The uniaxial stress of Ge8TeSe5S2 (Pm) as a function of strain along [100] under uniaxial stress, and where it hits the target

The aim is to find the strain along [100] under uniaxial stress at which Ge8TeSe5S2 (Pm) has a uniaxial stress of -0.266 GPa, to within 0.040 GPa. The runs use rev-vdW-DF2 in VASP 6.6.1. We can only run the calculations at -2, -1, +1 and +2 %.

We start at +1 % and get 0.186 GPa. Our value is too high, and more stretching needs more tensile stress. The search therefore moves to -1 %, where we get -0.189 GPa. Right direction, but still short. Going on to -2 % gives -0.396 GPa. We end the search without a match. The neighbouring settings -2 % and -1 % bracket the target of -0.266 GPa, yet both miss the tolerance. -1 % comes closest, giving -0.189 GPa, and a linear estimate puts the target at about -1.4 %.

All runs so far are collected in the following table, in chronological order.

```
strain (%)  uniaxial stress (GPa)
1                           0.186
-1                         -0.189
-2                         -0.396
```